The aim was to find, among 13 crystals that contain lanthanum, one whose mean nearest-neighbour distance is 2.150 Å to within 0.040 Å. I used PBEsol in the unnamed code and calculated one candidate at a time. The table below gives the known mean atomic mass of every candidate.

```
candidate	structure	mean atomic mass (u)
LaIn2SbO6	R32	58.6
LaZrC4	C2/m	46.4
LaCdIr	P-62m	147.8
LaYO3	C2/m	55.2
La6InAg	P-6m2	132.0
LaBiTe2F2	P3m1	106.8
La3Ag3AuSn4	Cm	128.4
La2AuPt3Si4	Amm2	117.2
LaY3Al4O12	Im-3m	35.3
CaLa2MnO6	R-3	46.9
LaNiBi	half-Heusler	135.5
LaPt2Si2	I4/mmm	117.0
LaRhSi	P2_13	90.0
```

For crystals that contain lanthanum, earlier results indicate that a higher mean atomic mass mostly goes with a larger mean nearest-neighbour distance, and I chose the candidates with this in mind. For the first candidate, LaZrC4, the mean nearest-neighbour distance is 1.692 Å. Since the result is too low, the next candidate has a higher mean atomic mass. I chose LaBiTe2F2 (106.8 u), which gives 2.701 Å. The result lies above the target, so the next candidate was LaIn2SbO6, with a lower mean atomic mass of 58.6 u. Its result is 2.168 Å. This crystal meets the target of 2.150 Å, and I ended the search here.